This section searches 11 crystals of three elements for one with a band gap of 0.762 eV to within 0.090 eV, calculating the band gap of each candidate in turn with TPSS in VASP 6.6.1. Lattice parameters and atomic positions come from an earlier relaxation with PBEsol. Each candidate is listed with its mean atomic mass, which is already known.

\begin{tabular}{lrr}
\hline
candidate & structure & mean atomic mass (u) \\
\hline
Hf3MoN2 & Amm2 & 109.9 \\
Mg3Zn2O5 & I4/mmm & 28.4 \\
K2HgO2 & I4/mmm & 62.2 \\
Ga2InSb3 & P3m1 & 103.3 \\
MgPbO2 & Amm2 & 65.9 \\
Al4CoCu & P4/mmm & 38.4 \\
La3InN & Pm-3m & 109.1 \\
SnSiO4 & Cmmm & 35.1 \\
CdZnS2 & P3m1 & 60.5 \\
AlCo3C & Pm-3m & 43.2 \\
Li8PbO6 & R-3 & 23.9 \\
\hline
\end{tabular}

Earlier results for crystals of three elements show that those with a higher mean atomic mass mostly have a smaller band gap. This guides the choice of candidates. The first candidate is Hf3MoN2. Its band gap comes out as 0.000 eV. The value is below the target. The next candidate, La3InN, has a lower mean atomic mass (109.1 u) and gives 0.000 eV. The result is too low. Ga2InSb3, with a lower mean atomic mass of 103.3 u, follows and gives 0.000 eV. Since the result falls short of the target, the search turns to K2HgO2, whose mean atomic mass is lower, at 62.2 u. Its result is 2.352 eV. Above target, so the next choice is MgPbO2, with a higher mean atomic mass of 65.9 u. It yields 0.707 eV. This is within the tolerance of the target, so this crystal is the one sought.